We have 10 crystals with the wurtzite structure and want one whose c-axis lattice thermal conductivity at 300 K is 53.82 W/(m K), give or take 9.00 W/(m K). We calculate the c-axis lattice thermal conductivity at 300 K for one candidate after another with r2SCAN in the unnamed plane-wave code. The table below collects the Debye temperature of each candidate, as earlier calculations give it.

```
candidate  elastic Debye temperature (K)
AlP                                  559
ZnS                                  360
ZnO                                  399
AlN                                  963
GaN                                  636
InN                                  383
CdO                                  204
CdS                                  216
GaAs                                 348
CdSe                                 180
```

For crystals with the wurtzite structure, earlier results tell us something useful: when the Debye temperature is higher, the c-axis lattice thermal conductivity at 300 K is mostly higher too. So we let the Debye temperature steer the search.

We start with CdSe, and its c-axis lattice thermal conductivity at 300 K comes out at 8.49 W/(m K). Too low. We move to a higher Debye temperature and take GaAs, whose Debye temperature is 348 K. It gives 37.77 W/(m K). A straight line through the last two results aims at a Debye temperature near 440 K. So we run ZnO, whose Debye temperature of 399 K is the closest left, and get 52.98 W/(m K). That is the one we want, so we stop the search after three runs.